At which biaxial strain in the (100) plane does the density of ThSbTe (P4/nmm) come to 8.703 g/cm³, within 0.020 g/cm³? We settle this by calculations with r2SCAN in the unnamed code. Calculations are available only at the following settings: -2, -1, 0, +1 and +2 %.

The search opens with a run at -1 %, which gives 8.891 g/cm³. With the result too high, we can rely on a simple physical fact: stretching a crystal usually lowers its density. The setting that this suggests next is 0 %, and it gives 8.802 g/cm³. The last two runs, joined by a straight line, suggest about +1.1 %. We therefore try +1 %, the nearest available setting, which gives 8.715 g/cm³. The result lies within the tolerance of the target value, so no further runs are needed.